Search over biaxial strain in the (001) plane for a chosen volume per atom of Al5Co4Ni (P4/m)

This search looks for the biaxial strain in the (001) plane that brings the volume per atom of Al5Co4Ni (P4/m) to 11.41 Å³, to within 0.02 Å³, using MEAM calculations in LAMMPS. Only the settings -3.6, -2.4, -1.2 and 0 % are supported for runs.

The first run, at 0 %, gives 11.76 Å³. -2.4 % is chosen next because the value is too high and stretching a crystal usually gives it more volume. The calculation returns 11.49 Å³.

A straight line through the last two runs reaches the target at about -3.1 %. The nearest available setting is -3.6 %, which gives 11.42 Å³. That lies within the tolerance, which ends the search.